## Dependence of the minimum direct gap of MgCl2 (R-3m) on biaxial strain in the (0001) plane, with a search for a set value

The aim is to find the biaxial strain in the (0001) plane that brings the minimum direct gap of MgCl2 (R-3m) to 5.759 eV within 0.030 eV, using PBE+D2 calculations performed in Quantum ESPRESSO. The available runs are restricted to the settings -1.2, 0, +1.2 and +2.4 %.

Starting at +2.4 %, the calculation returns 5.248 eV. Because the initial run was made at the extreme setting and its value was too low, the search could continue in one direction only. At +1.2 % the value is 5.415 eV.

Drawing a straight line through the two most recent results gives about -1.3 % for the target. The run at -1.2 %, the nearest available setting, gives 5.758 eV. This meets the target within the tolerance, and the search is concluded.